Calculations with r2SCAN in GPAW were used to find at which biaxial strain in the (001) plane the band gap of SiO2 (C2/c) came to 6.54 eV, within 0.01 eV. The calculations could be set up only at the following settings: 0, +0.75, +1.5 and +2.25 %.

The first run, at 0 %, gave 6.62 eV. The value from the first run, made at the edge of the available settings, was too high. This left settings on one side only. +0.75 % came next and gave 6.54 eV. This met the target within the tolerance. In all, two runs were made.